This section determines the thickness of a film with (110) faces at which CdS (zinc blende) has a minimum direct gap of 1.58 eV, to within 0.01 eV, using PBE calculations in VASP. All structures had first been relaxed using PBEsol. Only a fixed set of settings could be run, namely 6.2, 8.2, 10.3 and 12.4 Å.

At 10.3 Å, the first calculation yielded 1.64 eV.

Too high a value and no indication of direction led to a second run, at 8.2 Å, which yielded 1.75 eV.

The change went the wrong way. A run at 12.4 Å, in the opposite direction, gave 1.58 eV.

The result meets the target of 1.58 eV within the tolerance, which ended the search after three runs.